**Screening crystals of space group R-3m by maximum zone-centre phonon frequency without LO shift**

I looked for a crystal among 13 crystals of space group R-3m with a maximum zone-centre phonon frequency without LO shift of 205.6 cm⁻¹ within 20.0 cm⁻¹, calculating one candidate at a time with PET-OMat-S in UPET. Earlier calculations already give the bulk modulus of every candidate. They are listed below.

| candidate | bulk modulus (GPa) |
|---|---|
| Na4HgAs2 | 20.83 |
| TiNbAl2Co4 | 178.80 |
| ZrAlC2 | 178.29 |
| Y2Sc3N5 | 173.30 |
| Sc3In2N5 | 177.45 |
| Nb3V2N5 | 275.64 |
| YNbC2 | 195.21 |
| VCoSi4 | 141.75 |
| Cu2SO | 131.73 |
| CoNi4Si10 | 144.71 |
| Ca2PBr | 33.55 |
| KLi6Sc | 9.80 |
| Ge3SnTe4 | 41.47 |

For crystals of space group R-3m, earlier results show a higher maximum zone-centre phonon frequency without LO shift mostly in those with a higher bulk modulus. The search follows this. For YNbC2, the first candidate, the result is 646.1 cm⁻¹. Above the target. Na4HgAs2 has a lower bulk modulus, 20.83 GPa, and gives 217.3 cm⁻¹. This is the crystal I was looking for, so the search ends here.